Question: at what strain along [010] under uniaxial stress is the density of Ag3Sn (Pmmn) equal to 9.732 g/cm³, within 0.004 g/cm³? Method: r2SCAN calculations with the unnamed code. Only the settings -1.5, -0.75, 0, +0.75 and +1.5 % are available for runs.

We start at 0 % and get 9.753 g/cm³.

The value is too high. Since stretching a crystal usually lowers its density, the next setting to try is +1.5 %, which gives 9.713 g/cm³.

A linear estimate from the last two runs points to about +0.79 %, so we run at +0.75 %, the closest setting, and get 9.732 g/cm³.

This is within the tolerance, so the search stops here.